VASP calculations with PBE guide the search. The target is a work function of 6.325 eV for RhO2 (rutile), within 0.006 eV. We vary the thickness of a film with (100) faces. The crystal structures come from an earlier relaxation with PBEsol. We can run the calculation only at 4.5, 6.7, 8.9 and 11.2 Å.

We begin with 11.2 Å. This gives 6.362 eV. The first run used a setting at one end of the range and gave a value that is too high. Only settings on one side remain. The next run therefore uses 6.7 Å, which gives 6.298 eV.

The target lies between the results at 6.7 Å and 11.2 Å. So we try 8.9 Å, between the two. It gives 6.323 eV. That is close enough to 6.325 eV, and we stop here after three runs.